**Steering Si (I-43m) towards a target volume per atom through the pressure**

We set out to find which pressure gives Si (I-43m) a volume per atom of 21.487 Å³, within 0.030 Å³, by calculating with PET-OMAD-S in UPET. Any answer has to come from a short list, since runs are available at 0, 0.5, 1, 1.5 and 2 GPa and nowhere in between.

We begin at 0 GPa, which yields 21.991 Å³. So far the value is too high. Since pressure lowers the volume per atom, the next setting to try is 1 GPa, which gives 21.727 Å³. The linear estimate from the two latest runs is about 1.91 GPa. Running at 2 GPa, the nearest possible setting, gives 21.478 Å³. The result is within the tolerance, so the search finishes after three runs.